We want to know at which share of Y replaced by Sc the volume per atom of Y2Si3N4O3 (P-42_1m) comes to 10.88 Å³, allowing a deviation of 0.04 Å³. Calculations with PBEsol in VASP give the answer. Keep in mind that the settings are fixed in advance. Only 0, 25, 50, 75 and 100 % can be used.

We start at 25 %. This gives 11.48 Å³. The value is above the target. With only one run, the direction is not yet known, so we try 0 % next, which gives 11.69 Å³. A linear estimate from the last two runs puts the target near 96 %. The nearest setting we can use is 100 %. It gives 10.88 Å³. Since this is close enough to 10.88 Å³, the search is complete.